The aim is a mean nearest-neighbour distance of 2.635 Å for In2Co (Fddd), within 0.001 Å, and the strain along [001] under uniaxial stress needed for it is determined by calculation (PBEsol, the unnamed code). Calculations can be carried out only at the following settings: -1.5, -0.75, 0, +0.75 and +1.5 %.

A first run was made at 0 %, giving 2.646 Å.

It is known that stretching a crystal usually moves its atoms apart. As the current value is too high, -1.5 % is chosen for the next run, and a value of 2.636 Å is obtained.

The value is accepted, since it falls within the tolerance of the target. The search ends after two runs.